Using PBE in VASP 6.6.1, candidates among 15 crystals that contain oxygen are calculated one by one until one has a density within 0.080 g/cm³ of 5.571 g/cm³. The mean atomic mass of each candidate is already known:

```
candidate	structure	mean atomic mass (u)
Zn2CdCoO4	Pm	46
MnFe2O4	spinel	33
Zr2TeSO2	P2_1	62
AlCuO2	P4mm	31
Mg2ZrO4	spinel	29
Ca2SnPbO6	P4/mmm	50
Bi2Te2O	P4/nmm	138
Al3In2CuO8	Cm	36
Y2GeSnO7	Cm	44
CaZn5O6	P-4m2	39
MgHfCu2O4	P-3m1	49
Sr3CdFe2O6	C2/m	49
Na2ZnSi2O6	Fdd2	24
Sr4Nb2O9	P-3m1	45
LiTaGeO5	Pnma	43
```

Since earlier results for crystals that contain oxygen mostly pair a higher mean atomic mass with a higher density, this trend directs the search. First comes Zn2CdCoO4. Its density is 5.694 g/cm³. Since the value is too high, the search moves to a lower mean atomic mass. The choice is LiTaGeO5 (43 u), which gives 5.612 g/cm³. This is the crystal that was looked for, so the search ends here.